# Screening of crystals of space group F-43m that contain copper for a specified density

To determine which of 11 crystals of space group F-43m that contain copper has a density of 8.78 g/cm³ (tolerance 0.20 g/cm³), successive PBE calculations were performed in CP2K 2026.2, one candidate at a time. The mean atomic mass, which is already known for every candidate, is listed below.

| candidate | mean atomic mass (u) |
|---|---|
| TiTaCuRu | 98.36 |
| AlCdNiCu | 65.41 |
| AlCuPtRh | 97.13 |
| AlNiCuPt | 86.08 |
| GaNiCuPt | 96.76 |
| AlCu2Au | 87.76 |
| CuIr2P2I2 | 109.10 |
| NbNiCu2 | 69.67 |
| InCu2Au | 109.72 |
| CuRh2P2I2 | 83.59 |
| ZnCuRh4O8 | 47.75 |

Among crystals of space group F-43m that contain copper, earlier results show that a higher mean atomic mass generally goes with a higher density. This trend guided the choice of candidates.

1. We began with AlCu2Au, for which the density was calculated to be 10.28 g/cm³.
2. With the result above the target, the search moved to AlCdNiCu, whose mean atomic mass is lower at 65.41 u, and obtained 7.52 g/cm³.
3. A straight line through the last two results places the target at a mean atomic mass of about 75.61 u. Of the remaining candidates, NbNiCu2 (69.67 u) comes closest, and it gave 8.70 g/cm³.

As the value lies within the tolerance, this is the crystal sought, found after three runs.